# Which biaxial strain in the (0001) plane gives the wanted strain normal to the plane for Si3Ge (P3m1)

Target: a strain normal to the plane of 0.56 % for Si3Ge (P3m1), within 0.10 %. The setting to vary is the biaxial strain in the (0001) plane. All runs use LDA in VASP. Only -3, -1.5, +1.5 and +3 % can be used. Other settings are not available for runs.

The search starts at -3 %. The result is 1.12 %. So far the result is too high. Since a crystal that is stretched in a plane usually gets thinner across it, the search moves to +1.5 %. That run gives -0.47 %. The last two runs suggest, on a straight line, a setting of about -1.4 %. The nearest available one is -1.5 %. At -1.5 %, the value is 0.53 %. That is close enough to 0.56 %. No further runs are needed.